The aim is to find the share of Ta replaced by Mo at which TaC (rock salt) has a density of states near the Fermi level of 0.499 states/eV per atom to within 0.010 states/eV per atom, using LDA in VASP. We can carry out calculations at 0, 25, 50, 75 and 100 %, and at no other settings.

A first calculation at 0 % yields 0.308 states/eV per atom. The opening run used the end setting and fell short. Only one side of the range is left to try, so the next run uses 50 %, giving 0.465 states/eV per atom. Since the last step did not go far enough, we went on to 75 %. It gives 0.529 states/eV per atom. 0.499 states/eV per atom falls between the results for 50 % and 75 %, two adjacent settings, but neither result is within the tolerance, so no setting qualifies. The best is 75 %, with 0.529 states/eV per atom. A straight line between them meets the target at roughly 63 %.